**Selecting among crystals of space group Cm by maximum zone-centre phonon frequency without LO shift**

This section records a search among 11 crystals of space group Cm for one with a maximum zone-centre phonon frequency without LO shift of 640.19 cm⁻¹, with a tolerance of 20.00 cm⁻¹. Candidates are calculated one after another with PET-MAD-S 1.6 using UPET 0.3.1.

The table below gives the mean nearest-neighbour distance of each candidate, taken from earlier calculations.

| candidate | mean nearest-neighbour distance (Å) |
|---|---|
| VW2Si3Ge3 | 2.588 |
| Zr5HfN6 | 2.274 |
| Si8GeC3 | 1.948 |
| AlGaSbP | 2.457 |
| B4SbAsP2 | 2.006 |
| Na2HgSiTeSe3 | 2.515 |
| Li4GeCS6 | 2.086 |
| W4Si5Ge3 | 2.607 |
| Al3Ga2InSb6 | 2.675 |
| Ti3NbSi8 | 2.480 |
| Zr2Hf2SeS7 | 2.563 |

Among crystals of space group Cm, a larger mean nearest-neighbour distance has mostly gone with a lower maximum zone-centre phonon frequency without LO shift in earlier results, and the choice of candidates is guided by this.

For W4Si5Ge3, the first candidate, the maximum zone-centre phonon frequency without LO shift comes out at 412.27 cm⁻¹.

This is too low, so the next candidate has a smaller mean nearest-neighbour distance: Zr5HfN6, with 2.274 Å. It gives 636.52 cm⁻¹.

This is the crystal sought, as its value is close enough to 640.19 cm⁻¹.